Finding the number of layers that gives GaS (P6_3/mmc) a desired electron affinity

We want to find the number of layers at which GaS (P6_3/mmc) has an electron affinity of 3.90 eV, to within 0.01 eV, using r2SCAN calculations in GPAW. The crystal structures had been relaxed beforehand with PBE+D3(BJ). Calculations are available only at the following settings: 1, 2, 3 and 4 layers.

We begin at 1 layer and obtain 3.69 eV.

The opening run was placed at the edge of the range of settings. Its result fell short of the target, which leaves only the settings on one side to explore. Moving to 3 layers gives 3.90 eV. With that, the target is met within the tolerance, and the search ends.